It was to be found at which pressure the band gap of P (R-3m) comes to 1.588 eV, within 0.100 eV. For this, calculations were run with LDA in Elk 10.4.9. Before these calculations, the structures were relaxed with HSE06+D3. Only 0, 2, 4 and 6 GPa are available as settings for these runs.

A value of 2.795 eV was obtained from the first run, at 0 GPa. Since the first run already used an extreme setting and its value came out too high, the search could only continue in one direction. The next run was made at 4 GPa, which gave 0.898 eV. A straight line through the last two runs reaches the target at about 2.5 GPa. The nearest available setting, 2 GPa, was run next and gave 1.610 eV. The tolerance is met by this value, so the search was concluded.